# Orbital moment of the most magnetic element across crystals that contain iron: a targeted search

Target: an orbital moment of the most magnetic element of 0.0620 μB ± 0.0020 μB. Candidates: 11 crystals that contain iron. Method: PBEsol, GPAW, one candidate per run.

Earlier calculations give the following values of maximum atomic spin moment for the candidates.

| candidate | structure | max. spin moment of an atom (μB) |
|---|---|---|
| Fe2CoPt | I4/mmm | 2.65 |
| MnFe | CsCl type | 1.72 |
| MnFe3Co2 | P-3m1 | 2.58 |
| Fe6Si | R-3m | 2.28 |
| Fe6SiSn | R-3m | 2.48 |
| FeCo | CsCl type | 2.74 |
| Ti2MnAl2FePt2 | P-4m2 | 1.19 |
| FeNiAs | P-62m | 1.50 |
| InFe6Si | R-3m | 2.41 |
| FeNiSb | P-62m | 2.11 |
| YFe2Ge2 | I4/mmm | 0.77 |

For crystals that contain iron, previous results show that the orbital moment of the most magnetic element is mostly higher where the maximum atomic spin moment is larger. The next candidate is chosen with this in mind.

1. The first candidate is InFe6Si, and its orbital moment of the most magnetic element comes out at 0.0548 μB.
2. Too low. Moving to a larger maximum atomic spin moment, the search takes MnFe3Co2, whose maximum atomic spin moment is 2.58 μB, and obtains 0.0623 μB.

The result matches the target of 0.0620 μB, so this crystal is the one looked for, found after two runs.